We ask at which strain along [001] under uniaxial stress the mean nearest-neighbour distance of TiAl2 (Cmmm) reaches 2.8189 Å, within 0.0020 Å, and answer this with calculations using MEAM in LAMMPS 22 Jul 2025. Only the settings 0, +0.75, +1.5 and +2.25 % enter the calculations, so the answer must come from among them.

The search starts at +2.25 %, where the result is 2.8150 Å. The initial run, at the extreme setting, undershoots. Since nothing lies further out, the search continues inward with +0.75 %, which returns 2.8323 Å. Since the runs at +0.75 % and +2.25 % bracket the target, we try +1.5 %, which lies between them, and obtain 2.8242 Å. The neighbouring settings +1.5 % and +2.25 % give results on either side of 2.8189 Å, but neither falls within the tolerance. The closer of the two is +2.25 %, with 2.8150 Å. A straight line between the two results reaches the target at about +1.93 %.